### Finding the share of Hf replaced by Sn that gives HfO2 (P4_2/nmc) a wanted lattice parameter c

The question here concerns HfO2 (P4_2/nmc): what share of Hf replaced by Sn brings its lattice parameter c to 5.171 Å, give or take 0.010 Å? Calculations with r2SCAN+rVV10, carried out in the unnamed code, provide the answer. Runs can be made at 0, 25, 50, 75 and 100 %, but not at values in between or beyond these.

We begin at 50 %, where the calculation yields 5.259 Å. This is too high, and a single run does not tell us which way to move, so a second run is made at 75 %. It gives 5.335 Å. Drawing a straight line through the two latest results, we expect the target near 21 %. We therefore run at 25 %, the closest setting available, and obtain 5.220 Å. A straight line through the last two runs reaches the target at about 4 %. The nearest available setting is 0 %, and there the result is 5.176 Å. That is within the tolerance around the target of 5.171 Å, which brings the search to an end.